We want to know the strain along [001] under uniaxial stress for which the band gap of FeSe2 (Pnnm) comes to 0.32 eV within 0.01 eV. Calculations with LDA (VWN), carried out in FLEUR, will tell us. The structures entering these calculations come from an earlier relaxation with PBEsol. The set of possible settings is fixed: runs can be made at -2, -1, 0, +1 and +2 %, but not at any other value.

We begin with a run at -1 %, which gives 0.22 eV.

That is below the target, but one point is not enough to know in which direction to move. A second run at +1 % gives 0.32 eV.

This result is within the tolerance, which completes the search.